# Searching among films with (010) faces for a chosen ionisation energy

The search covers 10 films with (010) faces. The target is an ionisation energy of 8.3 eV with a tolerance of 0.1 eV, and each candidate is calculated singly with PBE in VASP 6.6.1.

Earlier calculations give the band gap of each candidate. The values are listed below.

| candidate | crystal structure | film | band gap (eV) |
|---|---|---|---|
| SiGeO4(010) | Cc | 4.4 Å | 4.126 |
| Sc3InN4(010) | P2_1/m | 6.5 Å | 0.933 |
| TiGeO4(010) | Cmmm | 13.0 Å | 1.362 |
| Mg3CdO4(010) | C2/m | 7.7 Å | 0.833 |
| Al2GaAs2P(010) | – | 12 Å, P at the surface | 1.064 |
| B2AsN(010) | Cm | 7.0 Å | 0.511 |
| MgZn2CdO4(010) | Cm | 5.1 Å | 1.486 |
| CaF2(010) | Pmc2_1 | 12.5 Å | 5.722 |
| MgZn2O3(010) | Imm2 | 4.9 Å | 1.841 |
| K2TaAgS4(010) | Fddd | 13.5 Å | 1.985 |

For films with (010) faces, those with a larger band gap have mostly shown a higher ionisation energy in earlier results. The choice of the next candidate follows this pattern.

Al2GaAs2P(010) is calculated first. The result is 5.3 eV. Too low a value calls for a larger band gap. The candidate SiGeO4(010), with 4.126 eV, is calculated next and gives 8.3 eV. With this result the sought crystal is found. The search is complete.